This exercise finds the biaxial strain in the (0001) plane giving WMoTeSe3 (P3m1) a volume per atom of 21.11 Å³, within 0.05 Å³. All runs are PBE+D3(BJ) calculations in GPAW. The calculations can be set up for the following settings and no others: -1, 0, +1 and +2 %.

A first run at 0 % returns 20.75 Å³. It is known that stretching a crystal usually gives it more volume. The value so far is too low, so the next run uses +2 %, with a result of 21.41 Å³. From the last two runs, a linear estimate gives roughly +1.1 %. The nearest setting is +1 %, with a result of 21.08 Å³. This meets the target of 21.11 Å³ within the tolerance, and the search stops.